Screening crystals that contain boron by formation energy

Which of 8 crystals that contain boron has a formation energy of −1.10 eV/atom, within 0.05 eV/atom? The formation energy is calculated with PBEsol in Quantum ESPRESSO 7.5, one candidate at a time.

Each candidate's mean nearest-neighbour distance is available from earlier work, summarised here:

```
candidate  structure  mean nearest-neighbour distance (Å)
Pd2B          I4/mcm                               2.3163
CoPt3B4           Pm                               1.9953
BN           WC type                               1.8009
FeBO3           R-3c                               1.5092
FeB4            Pnnm                               1.7568
Nb2VB6          R-3m                               1.9555
TiTa2B6         R-3m                               1.9699
InBAs2          P3m1                               2.2266
```

Among crystals that contain boron, a larger mean nearest-neighbour distance has mostly gone with a higher formation energy in earlier results. That is used here to pick candidates.

We start with BN. Its formation energy comes out at 1.09 eV/atom. Above target. Next is FeBO3, chosen for its smaller mean nearest-neighbour distance (1.5092 Å), and it gives −1.87 eV/atom. Since the value falls short, we turn to FeB4, with a larger mean nearest-neighbour distance of 1.7568 Å. The result is −0.22 eV/atom. The search ends without a match. Based on the results so far and the rule guiding the search, the wanted crystal should have a mean nearest-neighbour distance between 1.5092 Å and 1.7568 Å, but none of the untried candidates falls in that range. The closest result was FeBO3's, at −1.87 eV/atom. This took three runs in total.